The electron affinity of films with (100) faces and the closest match to a target

Among 8 films with (100) faces, which one reaches an electron affinity of 3.567 eV within 0.080 eV? vdW-DF-cx calculations in SIESTA 5.4.2 test one candidate at a time. Relaxation of the crystal structures was done first, with PBE. The table gives the band gap of the candidates, known from earlier calculations.

```
candidate	crystal structure	film	band gap (eV)
In3AsP2(100)	I-4m2	4.3 Å	1.7
In3SbAsP(100)	Imm2	6.6 Å	0.3
BaClF(100)	P4/nmm	6.6 Å	5.4
Mg4ZnS5(100)	C2/m	10.6 Å	1.3
HfO2(100)	P4_2/nmc	19.7 Å	3.8
Pb5Te4Se(100)	C2/m	6.6 Å	0.6
SiGe(100)	Pmma	7.9 Å, H-capped	1.4
ZrTiO4(100)	P-42_1m	4.8 Å	3.5
```

The search is guided by a trend seen in earlier results for films with (100) faces: where the band gap is larger, the electron affinity is mostly smaller.

The calculation for In3SbAsP(100) comes first and yields 4.355 eV. The result is too high. A crystal with a larger band gap follows, SiGe(100) at 1.4 eV, and gives 3.277 eV. A linear estimate from the last two results points to a band gap of about 1.1 eV. The closest remaining candidate is Mg4ZnS5(100), at 1.3 eV, which gives 3.534 eV. The result lies within the tolerance, so this crystal is the one sought. The search took three runs.